The task: among 9 crystals that contain hydrogen, find one whose minimum direct gap is 6.061 eV, within 0.200 eV. We run G0W0@PBE in ABINIT for one crystal at a time. The geometry of each crystal was relaxed earlier, using PBEsol.

For each candidate we already know the mean atomic mass. The table lists it.

```
candidate     structure  mean atomic mass (u)
BeH2             rutile                  3.68
MgHF       half-Heusler                 14.77
CsH           CsCl type                 66.96
LiH           rock salt                  3.97
SrHF       half-Heusler                 35.88
BaTlSiH            P3m1                 92.70
Ca2HN             P-3m1                 23.79
SrGaSiH            P3m1                 46.61
KH            rock salt                 20.05
```

Among crystals that contain hydrogen, a higher mean atomic mass mostly goes with a smaller minimum direct gap, according to earlier results. That helps us pick the next candidate.

1. We start with Ca2HN. The result is 2.603 eV.
2. This is too low, so we go to a crystal with a lower mean atomic mass. That is BeH2, with 3.68 u. Its result is 6.001 eV.

So the search ends here, after two runs. This is the crystal we wanted.